Adjusting biaxial strain in the (110) plane to reach a chosen volume per atom in SrTiO3 (cubic perovskite)

Calculations with rigid-ion Morse in LAMMPS were used to find the biaxial strain in the (110) plane that brought the volume per atom of SrTiO3 (cubic perovskite) to 12.43 Å³, within 0.03 Å³. Only the settings 0, +0.8, +1.6 and +2.4 % were available for runs.

The first run, at 0 %, gave 12.07 Å³. So far the result was too low. It is known that stretching a crystal usually gives it more volume. On that basis +0.8 % was chosen next. It gave 12.21 Å³. A straight line through the last two runs reached the target at about +2.06 %. The nearest available setting was +2.4 %, which gave 12.49 Å³. Target bracketed by +0.8 % and +2.4 %. Next run at +1.6 %, in between: 12.35 Å³. The search ended without a match. The target, 12.43 Å³, lay between the results for +1.6 % and +2.4 %, two neighbouring settings, yet both missed it by more than the tolerance. +2.4 % came closest at 12.49 Å³. Linear interpolation put the target at roughly +2.06 %.